# Searching crystals that contain gallium for a crystal with a wanted minimum optical phonon frequency

This search covers 11 crystals that contain gallium and targets a minimum optical phonon frequency of 57.77 cm⁻¹ within 5.00 cm⁻¹. The minimum optical phonon frequency is calculated for each candidate in turn, with AM05 in SIESTA.

Earlier calculations give the bulk modulus of each candidate, listed below.

<table>
<tr><th>candidate</th><th>structure</th><th>bulk modulus (GPa)</th></tr>
<tr><td>AlGaIn2Sb4</td><td>P-42m</td><td>40.4</td></tr>
<tr><td>GaAs</td><td>wurtzite</td><td>66.2</td></tr>
<tr><td>GaIn2Sb3</td><td>P3m1</td><td>43.1</td></tr>
<tr><td>LiGa2Pd</td><td>Heusler</td><td>90.9</td></tr>
<tr><td>YGaN2</td><td>P-4m2</td><td>130.6</td></tr>
<tr><td>Mg2GaAgTe4</td><td>I-42m</td><td>38.8</td></tr>
<tr><td>GaIn4As4P</td><td>I-4m2</td><td>58.1</td></tr>
<tr><td>Ga2InSb3</td><td>Imm2</td><td>47.3</td></tr>
<tr><td>GaCuBTe4</td><td>I-4</td><td>40.1</td></tr>
<tr><td>GaBN2</td><td>P-4m2</td><td>261.4</td></tr>
<tr><td>AlGaInSb3</td><td>P3m1</td><td>47.0</td></tr>
</table>

Earlier results for crystals that contain gallium show that those with a higher bulk modulus mostly have a higher minimum optical phonon frequency, which guides our choice among them.

1. The first result, for LiGa2Pd, is 136.44 cm⁻¹.
2. The result is above the target. Next is Mg2GaAgTe4, with a lower bulk modulus of 38.8 GPa, giving 38.66 cm⁻¹.
3. Drawing a straight line through the latest two results gives a bulk modulus of about 49.0 GPa. We calculate Ga2InSb3 (47.3 GPa) and obtain 47.10 cm⁻¹.
4. The value is too low, and GaIn4As4P, having a higher bulk modulus of 58.1 GPa, is therefore examined. It gives 44.87 cm⁻¹.
5. The result for GaIn4As4P moved away from the target, against the rule of thumb, so the bulk modulus is not all that counts. We continue the search. Since the value falls short, we try GaAs, whose bulk modulus is higher at 66.2 GPa. It gives 55.77 cm⁻¹.

With this result the crystal meets the target of 57.77 cm⁻¹, and we stop after five runs.